# A screen of films that contain zinc for a given electron affinity

We look for an electron affinity of 3.5 eV, within 0.1 eV, among 13 films that contain zinc. Each candidate is calculated separately. The method is RPBE, the program SIESTA 5.4.2. We did not relax the structures again. They had been relaxed with PBEsol before.

Earlier calculations give the band gap of each candidate. The table below lists them.

\begin{tabular}{lrrr}
\hline
candidate & crystal structure & film & band gap (eV) \\
\hline
ZnSiN2(11-20) & R-3m & 5.6 Å & 1.4 \\
ZnSnN2(11-20) & P3m1 & 3.4 Å & 1.1 \\
ZnHgSeS(11-20) & P3m1 & 4.0 Å & 2.3 \\
Ti3Zn2O8(0001) & R-3m & 14.1 Å & 2.3 \\
ZnHg4Se5(11-20) & R3m & 4.3 Å & 1.8 \\
ZnGeN2(010) & P2\_1/c & 12.7 Å & 1.7 \\
BaZnF4(110) & Cmc2\_1 & 12.1 Å & 5.3 \\
ZnCdHgTe3(100) & Imm2 & 4.5 Å & 2.1 \\
Mg5ZnO6(100) & C2/m & 12.7 Å & 3.6 \\
Mg4ZnO5(001) & Immm & 22.4 Å & 2.1 \\
NaZnSb(100) & P4/nmm & 8.8 Å & 0.4 \\
MgZn3O4(010) & Cm & 4.9 Å & 2.2 \\
MgZn3S4(11-20) & P3m1 & 3.8 Å & 3.8 \\
\hline
\end{tabular}

Earlier results hold a useful hint for films that contain zinc. Those with a larger band gap tend to have a smaller electron affinity. So the band gap guides the search.

The first candidate is Mg4ZnO5(001). Its electron affinity comes out as 2.1 eV. The result is too low. A crystal with a smaller band gap should help. We choose ZnSnN2(11-20), at 1.1 eV, and get 4.1 eV. The straight line through the last two results reaches the target at a band gap of about 1.4 eV, and ZnSiN2(11-20) (1.4 eV) is closest among those left. It gives 3.5 eV. This crystal meets the target of 3.5 eV. The search ends after three runs.